## On the share of P replaced by Br required for a given distance to the site's neighbours of ZnSnP2 (I-42d)

For ZnSnP2 (I-42d), the share of P replaced by Br is sought at which the distance to the site's neighbours comes to 2.838 Å, within 0.004 Å. Each run is a calculation with r2SCAN in the unnamed code. The set of settings at which calculations were possible is limited to 0, 5, 12.5 and 25 %.

At 25 %, the initial run yields 2.881 Å. A value that is too high at an extreme setting leaves only one direction open. Accordingly, 12.5 % was examined next, and it gave 2.837 Å.

This lies within the tolerance around the target of 2.838 Å, and the search ends after two runs. An interpolation between the runs places the exact value of 2.838 Å at approximately 12.78 %.